At which strain along [001] under uniaxial stress does the minimum direct gap of Cd4Pb4SeS7 (Cm) reach 1.632 eV, within 0.005 eV? Calculations with PBEsol in GPAW answer this. The available settings are limited to -1.2, 0, +1.2 and +2.4 %.

The search starts at 0 %, which gives 1.565 eV.
This is too low, and one run does not show which way to go. A second run at +1.2 % gives 1.598 eV.
A linear estimate points to roughly +2.4 %, so the next run is at the nearest setting, +2.4 %. It gives 1.630 eV.
The value is close enough to the target, so no further run is needed. The search took three runs.